The share of Te replaced by Se required for a chosen lattice parameter a in GeBiSbTe4 (single layer)

In this exercise, the share of Te replaced by Se is varied until the lattice parameter a of GeBiSbTe4 (single layer) equals 4.19 Å within 0.01 Å. The values are calculated with PBE using GPAW. The search is restricted to the settings at which runs can be performed, namely 0, 25, 50, 75 and 100 %.

We begin at 0 %, which yields 4.32 Å.

The first run was made at the extreme setting, and the value obtained is too high. Only settings on one side remain, so 25 % is taken next. It gives 4.26 Å.

From a linear estimate based on the last two runs, the target should be reached at about 54 %. The run at 50 %, the nearest possible setting, gives 4.21 Å.

The last step went in the right direction but not far enough, so we go further, to 75 %. This gives 4.15 Å.

Between the neighbouring settings 50 % and 75 % the result passes through the target value 4.19 Å, but neither setting brings it within the tolerance. The best available choice is 50 %, which gives 4.21 Å. A linear estimate between the two results places the target near 58 %.

All of the runs described so far are summarised below in the order of their execution.

```
share replaced (%)  a (Å)
0                    4.32
25                   4.26
50                   4.21
75                   4.15
```